Our aim was to tune the strain along [111] under uniaxial stress until the density of InSb (zinc blende) came within 0.01 g/cm³ of 5.34 g/cm³. All runs were done in ABINIT with PBE. The calculations could be done at -1.2, 0, +1.2 and +2.4 % only.

At +2.4 %, the result is 5.30 g/cm³. Our current value is too low. From physics we expect that stretching a crystal usually lowers its density. Following that, we chose 0 %, and it gave 5.38 g/cm³.

A linear estimate based on the last two runs gives about +1.2 %. We ran +1.2 %, as close to that as possible, and obtained 5.34 g/cm³. This is close enough to 5.34 g/cm³, and we are done after three runs.